## Finding the biaxial strain in the (0001) plane that gives Ti3GeC2 (P6_3/mmc) a chosen in-plane stress

The aim is to find the biaxial strain in the (0001) plane at which the in-plane stress of Ti3GeC2 (P6_3/mmc) reaches 6.43 GPa, within 0.80 GPa. Calculations with PET-OMAD-S in UPET answer this. The search is restricted to -2.4, -1.2, +1.2 and +2.4 %, since runs are possible at these settings alone.

The search begins at −2.4 %, which gives −9.69 GPa. It is known that more stretching needs more tensile stress. With the current value too low, this fixes the side on which the next setting lies. The run at −1.2 % gave −4.63 GPa.

Following a straight line through the two latest results, the target should lie near +1.4 %. The run is made at +1.2 % and yields 4.25 GPa. The result moved toward the target without reaching it. A run further along, at +2.4 %, gives 8.19 GPa. Between the neighbouring settings +1.2 % and +2.4 %, the result passes the target of 6.43 GPa. Neither of the two results is close enough to count. The closest is the one for +2.4 %, at 8.19 GPa. The target would be reached at about +1.9 % if the result varied linearly between them.

For reference, the following table gathers the runs in their original order.

| strain (%) | in-plane stress (GPa) |
|---|---|
| −2.4 | −9.69 |
| −1.2 | −4.63 |
| 1.2 | 4.25 |
| 2.4 | 8.19 |